The task is to find, among 13 crystals that contain lead, a crystal whose density of states near the Fermi level is 0.21 states/eV per atom. A deviation of 0.02 states/eV per atom is allowed. The calculations use LAK in VASP, one crystal after another. The structures used here come from an earlier relaxation with PBEsol.

Each candidate comes with a known mean atomic mass, shown in the table.

\begin{tabular}{lr}
\hline
candidate & mean atomic mass (u) \\
\hline
Y2InPdPb4 (P4/mmm) & 153.48 \\
BaPtPb (P-6m2) & 179.87 \\
Li2PdPbO4 (I-4m2) & 48.94 \\
Ir2Pb2O5 (P4/mmm) & 97.65 \\
GeSnPb3C3 (Pm) & 106.12 \\
NbMnPb (P-62m) & 118.35 \\
ZrNbPb2O6 (P4mm) & 69.45 \\
ZrNbPb2O6 (R3m) & 69.45 \\
TaRuPb2O6 (Pmm2) & 79.24 \\
NbFePb2O6 (P4/mmm) & 65.91 \\
YZnPb (half-Heusler) & 120.50 \\
ZrPb2O (Cmmm) & 130.41 \\
Si7Pb (R3m) & 50.47 \\
\hline
\end{tabular}

For crystals that contain lead, earlier results link the two properties: a higher mean atomic mass mostly comes with a higher density of states near the Fermi level. This tells us which candidate to try. The first candidate is NbMnPb. Its density of states near the Fermi level comes out as 0.55 states/eV per atom. The value exceeds the target. Next is Li2PdPbO4, with a lower mean atomic mass, namely 48.94 u. The calculation gives 0.20 states/eV per atom. This crystal is the one we were looking for.